## Search over pressure for a target band gap in S (R-3)

At which pressure does S (R-3) reach a band gap of 3.640 eV, to within 0.030 eV? This is settled by GLLB-SC calculations run in GPAW 26.7.0. No relaxation was part of these runs. The structures had already been relaxed with HSE06+D3. We can run at 0, 0.5, 1 and 2 GPa, with nothing in between.

Run 1, at 1 GPa, comes out at 3.483 eV. Below target so far. To find out which way to go, the next run is at 0.5 GPa and gives 3.622 eV. Close enough to 3.640 eV. Done after two runs.